Screening point defects in crystals that contain arsenic by change in volume per atom

Among 10 point defects in crystals that contain arsenic, which one has a change in volume per atom of 1.4 % (within 0.2 %)? We compute candidates singly with MACE-MPA-0 in MACE. Earlier calculations supply the distance to the site's neighbours for all candidates. We list them in the table below.

\begin{tabular}{lrrr}
\hline
candidate & crystal structure & defect & mean distance to neighbours (Å) \\
\hline
Al8As5P3 & Cm & S-doped, cell of 32 atoms & 2.48 \\
Al4As3P & Pmm2 & 6.25\% Pb & 2.71 \\
Ga4AsP3 & R-3m & Si-doped, cell of 32 atoms & 2.37 \\
Ga5InAs6 & Pm & Ge-doped, cell of 48 atoms & 2.45 \\
Al4SbAsP2 & R3m & Ge-doped, cell of 32 atoms & 2.47 \\
Al2SbAs & P-4m2 & Mg-doped, cell of 32 atoms & 2.69 \\
MnNiCu2As2 & P2\_1/m & 25\% Sb & 2.74 \\
AlGa2AsP2 & Imm2 & N-doped, cell of 30 atoms & 2.05 \\
Al2Ga2SbAs3 & Amm2 & Zn-doped, cell of 48 atoms & 2.51 \\
InAgAsCl & P3m1 & 25\% Zn & 2.45 \\
\hline
\end{tabular}

To choose candidates, we use a trend from earlier results: among point defects in crystals that contain arsenic, a larger distance to the site's neighbours mostly comes with a larger change in volume per atom. We start with Si-doped Ga4AsP3, which gives -0.4 %. Since the value is too low, we choose Zn-doped Al2Ga2SbAs3, with a larger distance to the site's neighbours of 2.51 Å, and obtain 0.2 %. The value lies below the target, so the next candidate has a larger distance to the site's neighbours: Mg-doped Al2SbAs at 2.69 Å, giving 1.2 %. With this the target 1.4 % is reached, and this crystal is our answer. The search uses three runs.